Choosing the strain along [0001] under uniaxial stress for a desired volume per atom in Cd5Se2S3 (R3m)

At which strain along [0001] under uniaxial stress does the volume per atom of Cd5Se2S3 (R3m) come to 26.05 Å³, within 0.02 Å³? This is determined here with Stillinger-Weber calculations carried out in LAMMPS. For this question, the available settings are -0.75, 0, +0.75 and +1.5 %. Runs at any setting in between cannot be made.

As a starting point, a run at +1.5 % yields 26.18 Å³. So far the value is too high. Since stretching a crystal usually gives it more volume, the next setting should lie on the side that corrects this, and 0 % was chosen. It gave 25.95 Å³. Drawing a straight line through the last two runs places the target near +0.65 %. The closest setting that can be used is +0.75 %, and there the result is 26.05 Å³. This is within the tolerance, and the search ends here after three runs.